# Finding the strain along [11-20] under uniaxial stress that gives W4SeS7 (P3m1) the wanted effective hole mass

The question addressed here is at which strain along [11-20] under uniaxial stress the effective hole mass of W4SeS7 (P3m1) reaches 0.93 mₑ, within 0.01 mₑ, and calculations with VASP 6.6.1 at the r2SCAN level are used to answer it. Structural relaxation preceded the calculations and was performed with rev-vdW-DF2. Because runs can be performed only at -3, -2, -1 and 0 %, the discussion that follows is confined to these settings.

A calculation at 0 % provides the starting value of 0.85 mₑ.

A value that is too low at the very end of the range leaves only the settings on one side to be tried, and the search accordingly moved to -2 %, where the result was 0.91 mₑ.

A linear estimate based on the two latest runs gives roughly -2.7 %, and the calculation at the closest available setting, -3 %, returns 0.94 mₑ.

The run at -3 %, giving 0.94 mₑ, satisfies the target, and the search ends after three runs.